At which biaxial strain in the (001) plane does the c-axis Drude plasma energy of TiAl (P4/mmm) reach 4.194 eV, within 0.030 eV? optB88-vdW calculations in VASP answer this. Calculations are available only at the following settings: -3, -1.5, 0, +1.5 and +3 %.

The search begins at +1.5 %, with a result of 4.289 eV. The result lies above the target, and one run cannot show which way to move. The run at +3 % gives 4.179 eV. The value falls inside the tolerance around the target, 4.194 eV, and the search ends. Interpolation between the runs places exactly 4.194 eV at about +2.80 %.